Using PBE in VASP, I searched for the biaxial strain in the (0001) plane at which the mean nearest-neighbour distance of LiTa2AgO6 (R3) equals 2.0044 Å, within a tolerance of 0.0010 Å. Runs are possible only at the following settings: -3, -2, -1 and 0 %.

At 0 %, the first calculation gave 2.0088 Å.

It is known that stretching a crystal usually moves its atoms apart. As the value was too high, the next run used -2 %, and the result was 1.9966 Å.

The last two runs, joined by a straight line, suggest about -0.7 %. At -1 %, the nearest setting available, the result was 2.0048 Å.

At -1 % the value of 2.0048 Å meets the target of 2.0044 Å, and the search was complete after three runs.